Screening crystals of four elements by elastic constant C33

We search 13 crystals of four elements for one with an elastic constant C33 of 179.8 GPa, within 10.0 GPa. Each candidate is calculated in turn with PET-OMat-S in UPET.

For each candidate the formation energy is already known from earlier calculations:

| candidate | structure | formation energy (eV/atom) |
|---|---|---|
| YSc2Al2N5 | R3m | -1.511 |
| Al3Ga3Sb5P | P3m1 | -0.153 |
| Ga3InBi2N6 | P31m | 0.174 |
| LaYGa4Rh6 | P6/mmm | -0.782 |
| Ti2TaSiC4 | P3m1 | -0.111 |
| LiAgB2C2 | P-3m1 | -0.022 |
| Al4NiIrRu2 | R-3m | -0.783 |
| Li4InAuGe2 | R-3m | -0.321 |
| Zr6AlSiC4 | P-6m2 | -0.834 |
| Co2Pd2SiGe | P-6m2 | -0.190 |
| Al2Ga2InN5 | R3m | -0.710 |
| CaCdGeSe3 | P-6 | -0.650 |
| MgCu2SnTe4 | I-4 | -0.317 |

In earlier results for crystals of four elements, a higher formation energy usually came with a lower elastic constant C33. The search makes use of this. The first candidate is Al4NiIrRu2, and its elastic constant C33 comes out as 362.6 GPa. The result is above the target. Next is Ti2TaSiC4, with a higher formation energy of -0.111 eV/atom, which gives 225.4 GPa. A straight line through the last two results puts the target at a formation energy of about 0.112 eV/atom. Of the crystals left, Ga3InBi2N6 comes nearest, at 0.174 eV/atom, and gives 179.9 GPa. So this is the crystal that matches the target of 179.8 GPa, and the search ends.